# Which strain along [11-20] under uniaxial stress gives the wanted transverse strain for Zn4SeS3 (P3m1)

Question: at which strain along [11-20] under uniaxial stress does the transverse strain of Zn4SeS3 (P3m1) come to -0.58 %, within 0.06 %? I answer it with PET-OMat-S calculations in UPET 0.3.1. I have no settings other than -2, -1, +1 and +2 % to work with.

I start at +1 %. It gives -0.28 %. I need to correct a value that is too high. Given that a crystal that is stretched in one direction usually shrinks across it, the setting to try is +2 %. It yields -0.55 %. This result is within the tolerance, so no further runs are needed.